The search concerns 11 point defects in crystals that contain lithium, and the goal is a maximum gap near the Fermi level of 0.59 eV, within 0.10 eV. With PBE in GPAW 26.7.0, the candidates are calculated one at a time. Values of the change in volume per atom, known from earlier calculations, are available for all candidates and are gathered below.

| candidate | crystal structure | defect | change in volume (%) |
|---|---|---|---|
| Li4Zn4As3P | P-43m | In-doped, cell of 24 atoms | 4.7 |
| Li4AgCl5 | R-3m | Hg-doped, cell of 30 atoms | 3.8 |
| Li4BrCl3 | Cmmm | S-doped, cell of 32 atoms | 0.3 |
| LiC | Immm | 25% Mg, −1.5% biaxial strain in the (100) plane | -3.1 |
| LiBeAs | P4/nmm | Se-doped, cell of 24 atoms | 1.1 |
| Li3PSe4 | I-42m | Zn-doped, cell of 32 atoms | 0.1 |
| NaLiC2 | Imm2 | Ca-doped, cell of 32 atoms | 2.5 |
| LiP5 | Pna2_1 | Si-doped, cell of 24 atoms | 0.6 |
| LiGaS2 | R3m | Pb-doped, cell of 28 atoms | 7.9 |
| Li3Sb | Fm-3m | 4.17% Pb | 4.5 |
| KLiTe | P4/nmm | As-doped, −1% biaxial strain in the (001) plane, cell of 24 atoms | -0.7 |

In the search that follows, one guide is the trend seen earlier for point defects in crystals that contain lithium: where the change in volume per atom is larger, the maximum gap near the Fermi level is mostly smaller. Calculated first, Se-doped LiBeAs has a maximum gap near the Fermi level of 0.91 eV. With the last value too high, Ca-doped NaLiC2 is taken next, as its change in volume per atom (2.5 %) is larger. The calculation yields 2.99 eV. The result for Ca-doped NaLiC2 moved away from the target, against the rule of thumb, so the change in volume per atom is evidently not all that counts. The search therefore continues. Since the value exceeds the target, the search moves to Pb-doped LiGaS2, whose change in volume per atom of 7.9 % is larger. Its result is 0.47 eV. Below the target as it is, this result calls for a crystal with a smaller change in volume per atom. The choice falls on In-doped Li4Zn4As3P, with 4.7 %, which gives 0.41 eV. Here the rule of thumb fails, as the value for In-doped Li4Zn4As3P has moved away from the target. Other factors besides the change in volume per atom must play a part, and further candidates are needed. With the last value too low, Li3Sb with 4.17% Pb is taken next, as its change in volume per atom (4.5 %) is smaller. The calculation yields 0.66 eV. The crystal sought is therefore this one, found within the tolerance of the target after five runs.